# Adjusting pressure to reach a target lattice parameter a in BiSbO4 (Cmmm)

Calculations at the SevenNet-l3i5+D3(BJ) level in SevenNet are used here to find at which pressure the lattice parameter a of BiSbO4 (Cmmm) equals 7.035 Å, within 0.007 Å. Runs are possible only at the following settings: 0, 4, 8 and 12 GPa.

The first run, at 0 GPa, gives 7.131 Å.

Our value at this stage is too high, and pressure usually shortens the lattice parameters. The next setting is therefore 4 GPa, with a result of 7.082 Å.

From the last two runs, a straight line puts the target at about 7.8 GPa. Closest to that is 8 GPa, with a result of 7.039 Å.

That is close enough to 7.035 Å, and the search stops after three runs.

The table below lists every run described above, in the order in which it was made.

```
pressure (GPa)	a (Å)
0	7.131
4	7.082
8	7.039
```